## Locating a wanted cohesive energy among crystals of two elements

One candidate at a time, Hartree-Fock calculations in VASP give the cohesive energy of 12 crystals of two elements, with the aim of reaching 1.92 eV/atom within 0.08 eV/atom. The calculations start from structures that had been relaxed beforehand with r2SCAN+D3(BJ). For every candidate, the mean atomic mass is known in advance. The values are as follows.

\begin{tabular}{lrr}
\hline
candidate & structure & mean atomic mass (u) \\
\hline
InSe & R3m & 96.90 \\
GeS2 & P4\_2/nmc & 45.58 \\
SiS2 & Ibam & 30.74 \\
SiSe2 & CdI2 type & 62.01 \\
SO2 & Aea2 & 21.35 \\
InS & R3m & 73.44 \\
CO2 & rutile & 14.67 \\
CS2 & rutile & 25.38 \\
SiO2 & CdI2 type & 20.03 \\
GeO2 & CdI2 type & 34.88 \\
SiS2 & CdI2 type & 30.74 \\
SiS2 & P4\_2/nmc & 30.74 \\
\hline
\end{tabular}

Since earlier results for crystals of two elements show that those with a higher mean atomic mass mostly have a lower cohesive energy, the mean atomic mass of each candidate offered a guide to where its cohesive energy would lie. The first candidate is InSe, and its cohesive energy comes out as 1.82 eV/atom. With the value too low, a candidate with a lower mean atomic mass follows. SiSe2, whose mean atomic mass is 62.01 u, gives 1.65 eV/atom. The rule of thumb does not hold for SiSe2, whose result moved away from the target. Other factors besides the mean atomic mass play a part, and the search goes on. With the value too low, a candidate with a lower mean atomic mass follows. GeS2, whose mean atomic mass is 45.58 u, gives 1.94 eV/atom. This is the crystal sought, since its result meets the target of 1.92 eV/atom.